Determination of the strain along [110] under uniaxial stress that sets the electronic permittivity of Al2TeSe4 (I4/m)

The aim is to find the strain along [110] under uniaxial stress at which Al2TeSe4 (I4/m) has an electronic permittivity of 7.74, within 0.01. The electronic permittivity is calculated with r2SCAN in the unnamed plane-wave code. Runs are possible only at the following settings: -3, -2, -1 and 0 %.

Starting point: 0 %, with a result of 7.58.
The first run used the outermost setting and gave a value that is too low. Only settings on one side remain, so the next run uses −2 %. It gives 7.74.
The result matches 7.74 within the tolerance. The search ends here.